**Search for a given elastic constant C12 among crystals that contain tungsten**

Which of 8 crystals that contain tungsten has an elastic constant C12 of 192 GPa, within a tolerance of 6 GPa? To answer this, the elastic constant C12 is computed for each candidate in turn with r2SCAN+rVV10 in VASP 6.6.1.

The table below lists the formation energy of every candidate, taken from earlier calculations.

| candidate | formation energy (eV/atom) |
|---|---|
| WMoTe2S2 (P-6m2) | -0.4831 |
| W3MoTe8 (P-6m2) | -0.1357 |
| WSnSe2S2 (P3m1) | -0.4037 |
| W3MoS8 (P-6m2) | -0.9976 |
| WSe2 (P6_3/mmc) | -0.6068 |
| WMoTe4 (P-6m2) | -0.1880 |
| WO3 (P4/nmm) | -2.2744 |
| W3MoSe8 (P-6m2) | -0.6428 |

For crystals that contain tungsten, the elastic constant C12 has been found in most cases to decrease as the formation energy increases, which informs the selection of the next candidate.

For W3MoSe8, the first candidate, the elastic constant C12 is found to be 44 GPa.

As the result is too low, WO3 is chosen next, its formation energy of -2.2744 eV/atom being lower. It produces 204 GPa.

The value lies above the target. The next candidate is therefore W3MoS8, with a higher formation energy of -0.9976 eV/atom, and its calculation yields 60 GPa.

Taken together with the guiding rule, the results place the formation energy of the desired crystal between -2.2744 eV/atom and -0.9976 eV/atom, in keeping with the target of 192 GPa. No candidate yet to be examined has a formation energy in this range, and the search therefore concluded without a result. Of the crystals computed, WO3 came closest, with 204 GPa.